Crystals that contain sodium: looking for a chosen band gap

The question now is which of 9 crystals that contain sodium has a band gap of 8.6 eV, to within 0.2 eV. I calculate the band gap with r2SCAN in GPAW 26.7.0, one candidate at a time. The geometries used here come from an earlier relaxation with PBEsol, which is a different method. The following table gives the mean atomic mass of the candidates, which is known beforehand.

```
candidate,structure,mean atomic mass (u)
KNa2AlF6,Fm-3m,22.60
NaLi2F3,P2/m,15.64
Na2ZrSe3,P-1,62.35
Na5CuSb2,R-3m,52.75
NaF,P6_3/mmc,20.99
NaTi2BiO6,Fm-3m,42.37
NaAu2N,P4/mmm,107.73
NaSbTeSe,R3m,87.83
Na2Te3,Cmce,85.76
```

Within crystals that contain sodium, earlier results point to a trend: the mean atomic mass and the band gap mostly move in opposite directions. I choose the next candidate with this in mind. Starting with NaF, I get 6.3 eV. The value falls short, so I look for a lower mean atomic mass and pick NaLi2F3, at 15.64 u. Its result is 8.6 eV. This is near enough to 8.6 eV, and I take this crystal as the one sought.